Among 11 crystals of two elements, one with a density of 8.9 g/cm³ is sought. The tolerance is 0.3 g/cm³. Candidates are calculated one after the other with SevenNet-0 in SevenNet.

Each candidate's mean atomic mass is given in the following table.

| candidate | structure | mean atomic mass (u) |
|---|---|---|
| In4C3 | R-3m | 70.8 |
| Si3Ge | P-4m2 | 39.2 |
| TmN | rock salt | 91.5 |
| SiO2 | P4_12_12 | 20.0 |
| Ge3Sn | R3m | 84.1 |
| ZrNi | Cmcm | 75.0 |
| Ge3Sn5 | P-43m | 101.4 |
| MgPd3 | Cu3Au type | 85.9 |
| TaCu | R-3m | 122.2 |
| SnC | zinc blende | 65.4 |
| Nb2Mo3 | I4/mmm | 94.7 |

The candidates are crystals of two elements. For such crystals of two elements, earlier results link a higher mean atomic mass with a higher density in most cases. The choice relies on this link.

ZrNi is calculated first. Its density is 7.4 g/cm³. That is too low. The next candidate has a higher mean atomic mass. It is MgPd3, with a mean atomic mass of 85.9 u. It gives 9.1 g/cm³. It matches the target of 8.9 g/cm³. The search stops after two runs.